The task is to find the biaxial strain in the (001) plane that gives W2Mo2SeS7 (Pm) an effective hole mass of 0.74 mₑ within 0.01 mₑ. Each run is an LDA calculation in VASP. All geometries come from an earlier relaxation with PBE+D3(BJ). Runs are restricted to the following settings: -1.5, -1, -0.5 and 0 %.

At -1 %, the first calculation gives 0.77 mₑ. That is too high, and one run does not show which way to go, so the second run is at 0 %. It gives 0.71 mₑ.

From the last two runs, a linear estimate lands at about -0.50 %. At -0.5 %, the closest setting available, the result is 0.74 mₑ. With this result inside the tolerance, the search is complete after three runs.